Target: formation energy of -1.76 eV/atom ± 0.06 eV/atom among 9 crystals that contain calcium. Candidates are calculated one by one with PBEsol in the unnamed code.

From earlier calculations, the volume per atom of each candidate is known:

```
candidate,volume per atom (Å³)
Ca2GeSn3O6 (Cm),17.350
Ca3MnO4 (P4/mmm),12.832
Ca3TaO4 (Pm-3m),12.267
Ca3CdO4 (P4/mmm),13.350
CaAlGaSe4 (I-4),25.474
CaHgSO (P6_3mc),19.400
SrCaCu2P2 (P-3m1),18.916
CaTiAsCl (Pmm2),22.660
CaMg2ZnCd2S6 (Cm),23.826
```

The choice of candidates follows a trend seen earlier for crystals that contain calcium. Those with a larger volume per atom mostly have a higher formation energy.

Starting with Ca3CdO4: -2.56 eV/atom. To bring the value up, CaHgSO is chosen for its larger volume per atom (19.400 Å³). Result: -1.47 eV/atom. A linear estimate puts the target at a volume per atom of about 17.790 Å³. Ca2GeSn3O6 comes nearest with 17.350 Å³ and yields -1.78 eV/atom. Result for Ca2GeSn3O6: -1.78 eV/atom, which meets the target.